The volume per atom of LaPt5 (P6/mmm) depends on the biaxial strain in the (0001) plane. The aim is a value of 17.9 Å³, within 0.1 Å³. The runs use PBEsol in GPAW. Calculations are available only at -3, -1.5, 0, +1.5 and +3 %.

A first calculation at 0 % yields 18.3 Å³. A result that is too high calls for a change of setting. The change is chosen because stretching a crystal usually gives it more volume. −3 % is taken next. It yields 17.6 Å³. A linear estimate gives about −1.7 %. The run is made at −1.5 %, as close as the settings allow. The result is 17.9 Å³. The target of 17.9 Å³ is reached within the tolerance. The search ends after three runs.